## Setting the mean nearest-neighbour distance of ScCuS2 (P3m1) through the pressure

For ScCuS2 (P3m1), we look for the pressure giving a mean nearest-neighbour distance of 2.3449 Å, accepting results within 0.0020 Å. The calculations use PBE in VASP 6.6.1. Calculations can be carried out only at 0, 1.5, 3 and 6 GPa, so any answer is restricted to these settings.

A first calculation at 0 GPa returns 2.3596 Å.

At this point the result is too high. It is known that pressure usually brings the atoms closer together, so the search moves to 3 GPa, obtaining 2.3327 Å.

A straight line through the last two runs reaches the target at about 1.6 GPa. The nearest available setting is 1.5 GPa, which gives 2.3456 Å.

As this falls within the tolerance, the search is complete after three runs.